# Selecting from crystals with the rock-salt structure a crystal with a chosen volume per atom

Here the search runs over 14 crystals with the rock-salt structure. The aim is a volume per atom of 19.86 Å³, within 0.80 Å³, and each candidate is calculated separately with r2SCAN+SOC in the unnamed code.

For every candidate the mean atomic mass is already known, and the table below lists it.

```
candidate  mean atomic mass (u)
GaN                        41.9
PbSe                      143.1
NbN                        53.5
TiN                        30.9
GaP                        50.3
HfN                        96.2
PbS                       119.6
InP                        72.9
TaC                        96.5
ScSe                       62.0
InTe                      121.2
InSb                      118.3
ScSb                       83.4
TaN                        97.5
```

In earlier results for crystals with the rock-salt structure, the crystals whose mean atomic mass is higher mostly have a volume per atom that is larger. This trend guides the choice. First we calculate GaP, which gives 16.76 Å³. The result lies below the target. We therefore turn to a crystal with a higher mean atomic mass, namely ScSe (62.0 u), and obtain 20.36 Å³. Since the result is within the tolerance, the search has found its crystal.